For Fe4TeSe3 (Pmm2), we look for the biaxial strain in the (001) plane that brings the volume per atom to 15.539 Å³, to within 0.030 Å³, using PBEsol calculations in VASP 6.6.1. The available settings are limited to -1, 0, +1 and +2 %.

The search opens with a run at 0 %. The result is 15.360 Å³. The current value is too low. It is known that stretching a crystal usually gives it more volume, so +2 % is the sensible next setting. It gives 15.761 Å³. Using a straight line through the two latest runs, the estimate is about +0.9 %. The nearest setting available is +1 %. Result: 15.555 Å³. This result is within tolerance, and the search is done.